### Adjusting biaxial strain in the (0001) plane to set the maximum zone-centre phonon frequency without LO shift of InCuO2 (P6_3/mmc)

Target: maximum zone-centre phonon frequency without LO shift of InCuO2 (P6_3/mmc) equal to 670.24 cm⁻¹, tolerance 0.40 cm⁻¹. Variable: biaxial strain in the (0001) plane. Method: PBE. Program: the unnamed code. Runs are available only at the following settings: 0, +1.2, +2.4 and +3.6 %.

Starting at 0 %, the result is 676.43 cm⁻¹. The initial run, at the outermost available setting, gave a value that is too high. One side of the range is left. +1.2 % is tried next and yields 673.48 cm⁻¹. Assuming a linear dependence between the last two runs gives +2.5 %. The closest setting available, +2.4 %, yields 670.50 cm⁻¹. The tolerance is met. No further runs are made.